Using PBEsol in the unnamed plane-wave code, we search for the biaxial strain in the (001) plane that gives TiFe (CsCl type) a volume per atom of 12.646 Å³, within 0.030 Å³. Calculations were possible only at 0, +1.2, +2.4 and +3.6 %.

The search begins at 0 %, with a result of 12.404 Å³. The value so far is too low. Since stretching a crystal usually gives it more volume, the next setting should lie on the side that corrects this, so we try +1.2 %, which gives 12.633 Å³. Since the result now agrees with the target within the tolerance, no further runs are needed.